The task was to determine the pressure that brings the density of GeSnO2 (P4/nmm) to 6.3 g/cm³ within 0.1 g/cm³. I used rev-vdW-DF2 in VASP for this. Please keep in mind that the runs are restricted to 0, 2, 4 and 8 GPa.

The starting point was 0 GPa, where the result was 5.7 g/cm³. With the result too low, I relied on the fact that pressure raises the density. That points towards 2 GPa, which gave 6.1 g/cm³. That moved in the right direction but fell short, so the next run was further on, at 4 GPa, giving 6.3 g/cm³. With this result the target is met within the tolerance, after three runs.

The runs described above are listed below in the order in which they were made.

| pressure (GPa) | density (g/cm³) |
|---|---|
| 0 | 5.7 |
| 2 | 6.1 |
| 4 | 6.3 |